Tuning the volume per atom of InP (zinc blende) by biaxial strain in the (110) plane

We search for the biaxial strain in the (110) plane that brings the volume per atom of InP (zinc blende) to 25.59 Å³. The tolerance is 0.07 Å³. All runs use r2SCAN0 in VASP. The settings available for runs are -2, -1, 0, +1 and +2 %, and no others.

The first run, at 0 %, gives 25.26 Å³.

The current value is too low. The next setting follows from physics, because stretching a crystal usually gives it more volume. We choose +2 %. It yields 25.95 Å³.

A straight line through the two latest points suggests +1.0 %. Running at +1 %, as close as the settings allow, gives 25.60 Å³.

This falls within the tolerance of the target value, 25.59 Å³. The search ends after three runs.

All runs described above are listed here in order.

| strain (%) | volume per atom (Å³) |
|---|---|
| 0 | 25.26 |
| 2 | 25.95 |
| 1 | 25.60 |